Out of 15 crystals of space group R3m that contain oxygen, the search looks for one with a shear modulus of 63.16 GPa ± 2.00 GPa. Each candidate is calculated in turn with SevenNet-l3i5+D3(BJ) in SevenNet.

Values of formation energy from earlier calculations are available for all candidates and are shown here.

\begin{tabular}{lr}
\hline
candidate & formation energy (eV/atom) \\
\hline
Cs2CdSeSO6 & -1.4720 \\
ScZn3GaO6 & -1.9396 \\
MgZn3CdO5 & -1.5797 \\
ZnGaTlO4 & -1.3580 \\
CSO & -0.5256 \\
MgCd4O5 & -1.3087 \\
ZnInTlO4 & -1.2199 \\
AlAsO3 & -2.0735 \\
CeZrS2O2 & -2.5222 \\
LiCd5O3F5 & -1.7669 \\
ScInCdO4 & -2.1131 \\
ZnSnO3 & -1.4550 \\
ScInO3 & -2.5500 \\
ZrHfPb2O6 & -2.5590 \\
MgScGaO4 & -2.7637 \\
\hline
\end{tabular}

In earlier results for crystals of space group R3m that contain oxygen, the shear modulus was mostly lower when the formation energy was higher. This tendency is used to select among the candidates. Calculated first, ScInCdO4 has a shear modulus of 35.41 GPa. Since the result is below target, MgScGaO4 is chosen for its lower formation energy of -2.7637 eV/atom. It gives 62.83 GPa. As the result falls within the tolerance, this crystal is the one the search was for.